# Finding a wanted net spin moment per atom among crystals of space group P3m1

Among 11 crystals of space group P3m1, you look for a net spin moment per atom of 0.228 μB, with a tolerance of 0.030 μB. The calculations run one by one in Quantum ESPRESSO with LDA. The structures come from an earlier relaxation with PBE, not with the method used here.

Earlier calculations give the density of states near the Fermi level for every candidate. We collect these values in the following table.

| candidate | DOS within 0.2 eV of the Fermi level (states/eV per atom) |
|---|---|
| NiCuRh | 1.27 |
| CoPdPt | 1.13 |
| TaCrN2 | 0.55 |
| AlFeAsN | 0.89 |
| CoNiCu2 | 0.95 |
| NaNiCuS2 | 0.92 |
| NaCoCuS2 | 0.81 |
| GaCuO2 | 0.45 |
| ZrTiNbO6 | 0.52 |
| CoCu5Ag2 | 0.54 |
| YTiO3 | 0.55 |

The choice follows a trend from earlier results for crystals of space group P3m1. Where the density of states near the Fermi level is higher, the net spin moment per atom is mostly larger as well.

First you compute CoNiCu2 and get 0.547 μB. The value is too high. Next is TaCrN2, whose density of states near the Fermi level of 0.55 states/eV per atom is lower, and the result is 0.321 μB. To bring the value down, you take GaCuO2, with a lower density of states near the Fermi level (0.45 states/eV per atom), and obtain 0.012 μB. The last two points suggest, on a straight line, a density of states near the Fermi level of roughly 0.52 states/eV per atom. Among the remaining crystals ZrTiNbO6 is closest, at 0.52 states/eV per atom. Its result is 0.099 μB. The result lies below the target. You move to a higher density of states near the Fermi level and pick CoCu5Ag2 (0.54 states/eV per atom), which yields 0.209 μB. The value is close enough to 0.228 μB, so this crystal is the answer.